In this example, runs with PBE+D3(BJ) in Quantum ESPRESSO are made at different settings of number of layers until the band gap of Ge2CO2 (I-4m2) lies within 0.010 eV of 1.745 eV. The admissible settings are 1, 2, 3 and 5 layers, and no values between them are computed.

The search starts at 3 layers. The result there is 1.566 eV. The value is too low. To learn which way it moves, a second run is made at 1 layer, and the result is 1.744 eV. This meets the target of 1.745 eV within the tolerance. The search is complete.